# Setting the mean nearest-neighbour distance of NbV (Cmmm) by varying the biaxial strain in the (010) plane

We ask at which biaxial strain in the (010) plane the mean nearest-neighbour distance of NbV (Cmmm) reaches 2.736 Å, within 0.006 Å. We answer this with PBE calculations in VASP. Calculations are available only at -2.4, -1.2, 0, +1.2 and +2.4 %.

The initial setting is 0 %. It yields 2.672 Å. The current result is too low. It is known that stretching a crystal usually moves its atoms apart. This points to +2.4 %, which yields 2.736 Å. This agrees with the target within the tolerance, and the search ends.